Tuning the lattice parameter c of HfO2 (P4_2/nmc) by pressure

Find the pressure at which HfO2 (P4_2/nmc) has a lattice parameter c of 4.9906 Å, within 0.0060 Å. The runs use PET-OMAD-S+D3(BJ) in UPET 0.3.1. The available settings are limited to 0, 4, 8 and 12 GPa.

At 4 GPa, the first run gives 5.0618 Å. The value is too high. We know that pressure usually shortens the lattice parameters, so 12 GPa is the setting to try, and it yields 4.9874 Å. This lies within the tolerance, so the search ends after two runs.